### Searching crystals of space group I-42d for a target volume per atom

Among 12 crystals of space group I-42d, one with a volume per atom of 33.48 Å³ (tolerance 0.90 Å³) is wanted. Candidates are calculated singly with PET-OMAD-S in UPET 0.3.1.

The table below lists the known mean atomic mass for every candidate.

| candidate | mean atomic mass (u) |
|---|---|
| ZnSnSb2 | 107 |
| ZnSnP2 | 62 |
| CdCN2 | 38 |
| BeSnAs2 | 69 |
| TiAlN2 | 26 |
| GeS2 | 46 |
| ZnSnAs2 | 83 |
| La2CdS4 | 74 |
| MgHgTe2 | 120 |
| LiTlSe2 | 92 |
| LiBO2 | 12 |
| AgInTe2 | 119 |

Previous results for crystals of space group I-42d show mean atomic mass and volume per atom rising together in most cases, with a higher mean atomic mass usually paired with a larger volume per atom. This guides the selection.

1. First, ZnSnP2 is calculated, giving a volume per atom of 22.28 Å³.
2. Too low. The next candidate, AgInTe2, has a higher mean atomic mass of 119 u and gives 33.16 Å³.

With this result, the sought crystal is found and the search is complete.